We look for a crystal among 11 films that contain magnesium whose surface energy is 1.011 J/m², to within 0.020 J/m². Each candidate is calculated separately with PBE, using VASP.

Previous calculations provide the mean nearest-neighbour distance of all candidates, and we summarise them in the table that follows.

```
candidate,crystal structure,film,mean nearest-neighbour distance (Å)
Mg3PN(100),Pnma,8.9 Å,2.1688
MgB2(11-20),P6/mmm,4.6 Å,1.9138
MgZn3O4(11-20),P3m1,8.2 Å,1.9448
Mg3Cd(10-11),P6_3/mmc,14.9 Å,3.0784
MgGeO3(001),C2/c,10.3 Å,1.8061
MgSnO3(0001),R-3,9.5 Å,2.0087
Mg2ZnHgTe4(11-20),R3m,4.6 Å,2.7008
Mg2ZnCdO4(11-20),P3m1,8.4 Å,1.9757
MgAl4(10-11),R-3m,10.1 Å,2.7667
LaMgHg2(110),Heusler,10.5 Å,3.1770
Mg2Ge(111),antifluorite,11.1 Å,2.7363
```

Previous results for films that contain magnesium suggest a rule we can use here: a larger mean nearest-neighbour distance mostly comes with a lower surface energy. We pick candidates accordingly.

The first calculation, for Mg2ZnHgTe4(11-20), gives 0.183 J/m².

Since we are below the target, we move to a smaller mean nearest-neighbour distance. Mg2ZnCdO4(11-20), at 1.9757 Å, gives 0.924 J/m².

From a linear estimate through the two most recent results, the target should lie at a mean nearest-neighbour distance of about 1.8906 Å. The next candidate is MgB2(11-20), with 1.9138 Å, and it gives 2.511 J/m².

That is too high, so a crystal with a larger mean nearest-neighbour distance is next: MgZn3O4(11-20), with a mean nearest-neighbour distance of 1.9448 Å. It gives 1.000 J/m².

This value matches the target of 1.011 J/m², so the crystal is the one sought, and we stop here.